Our aim is a crystal with an elastic constant C44 of 99 GPa, within 4 GPa, among 14 crystals of two elements. We calculate candidates one after the other with MACE-MPA-0 in MACE 0.3.16.

The table shows the mean nearest-neighbour distance of every candidate, taken from earlier calculations.

| candidate | mean nearest-neighbour distance (Å) |
|---|---|
| CuI (zinc blende) | 2.635 |
| NdSe (rock salt) | 2.989 |
| AlCu3 (Cu3Au type) | 2.603 |
| Fe3Sn (Fm-3m) | 2.608 |
| Th2Zn17 (R-3m) | 2.655 |
| Al2Rh (P4/mmm) | 2.544 |
| Si3Pb (P-4m2) | 2.475 |
| TaS (I4_1md) | 2.497 |
| CeS (rock salt) | 2.849 |
| Si11Sn (P3m1) | 2.396 |
| CoSi (CsCl type) | 2.382 |
| Ta3Cu4 (I4/mmm) | 2.630 |
| Ge3N4 (I-43d) | 1.872 |
| Cd3Pd (Cu3Au type) | 3.011 |

Among crystals of two elements, a larger mean nearest-neighbour distance mostly goes with a lower elastic constant C44, according to earlier results. The search uses this to pick candidates.

For Ge3N4, the first candidate, we get 126 GPa.

To bring the value down, we take CoSi, a crystal with a larger mean nearest-neighbour distance of 2.382 Å. The result is 117 GPa.

The result is too high, so we move to a crystal with a larger mean nearest-neighbour distance: TaS, with 2.497 Å. It gives 101 GPa.

This crystal is the one the search looks for, so it ends here.